We determine the shear strain between [001] and [010] at which PbZrO3 (Amm2) attains a band gap of 2.446 eV to within 0.005 eV, using PBEsol in CP2K. All structures had been relaxed with PBE prior to these calculations. Only the settings 0, +1.12, +2.25 and +3.38 % are admissible for the calculations.

The first run, at 0 %, gives 2.518 eV.

The opening run at the edge of the range produced a value that is too high. With one side excluded, the search continues at +1.12 %, which yields 2.484 eV.

From a straight line through the last two runs, the target lies near +2.4 %. Running at the nearest setting, +2.25 %, yields 2.448 eV.

This lies within the tolerance, and the search ends after three runs.

Below, the runs appear in the order in which they were made.

```
strain (%)  band gap (eV)
0                   2.518
1.12                2.484
2.25                2.448
```